The question here is which biaxial strain in its plane brings the electron affinity of GeS (single layer) to 3.412 eV within 0.006 eV, and we address it with PBE in GPAW 26.7.0. Because the runs could be performed only at -2, -1, 0, +1 and +2 %, the search for the wanted value is restricted to these settings.

The first run, at 0 %, gives 3.340 eV. The value is too low. Because one run cannot indicate the direction, a second one at -1 % is needed, and it gives 3.367 eV. Following a linear estimate of about -2.7 % from the last two runs, we take the closest available setting, -2 %, which gives 3.409 eV. That is close enough to the target of 3.412 eV, and the search is complete after three runs.